For LiLaHfTiO6 (F-43m), the aim is to find the pressure at which the minimum direct gap becomes 2.486 eV, within 0.006 eV. This was done with PBE, using Quantum ESPRESSO. Keep in mind that we can run it at 0, 2.5, 5 and 10 GPa, and at no other setting.

The first run was at 10 GPa, with a result of 2.578 eV.

Next comes 2.5 GPa, with a result of 2.488 eV. The reason for this choice is that the first run, at an end of the available settings, gave a value that was too high, which leaves only one side open.

This result is close enough to 2.486 eV, so no further runs are needed. The search took two runs in total.